Our target is a band gap of 2.452 eV for AlGa2N3 (I-4m2), within 0.007 eV. We vary the shear strain between [100] and [001] and calculate each setting with PBE in Quantum ESPRESSO. A relaxation with PBEsol provides the crystal structures for these calculations. We restrict the search to 0, +1.5, +3 and +4.5 %, since the setup allows runs at these settings only.

We begin with a run at 0 %, which gives 2.480 eV. At the outermost setting the first run gives a value that is too high. The remaining candidates all lie on one side, and the next run, with +1.5 %, gives 2.455 eV. The result matches 2.452 eV within the tolerance, and the search stops after two runs.